This search looks for the pressure at which the band gap of Ga2Cu2Se3S (C2) equals 0.949 eV, to within 0.010 eV. All runs are done with r2SCAN+rVV10 in the unnamed plane-wave code. A run can be set up at 0, 1, 2, 3 and 4 GPa, but not at any other setting.

A first run at 0 GPa gives 0.769 eV.

The result of the first run, taken at an end of the available settings, is too low. This leaves the settings on one side only. With 1 GPa, the calculation gives 0.830 eV.

A straight line through the last two points crosses the target at about 3.0 GPa. Of the available settings, 3 GPa is nearest. It gives 0.945 eV.

This is within the tolerance, and the search ends after three runs.

The following table gives each run in sequence, from first to last.

| pressure (GPa) | band gap (eV) |
|---|---|
| 0 | 0.769 |
| 1 | 0.830 |
| 3 | 0.945 |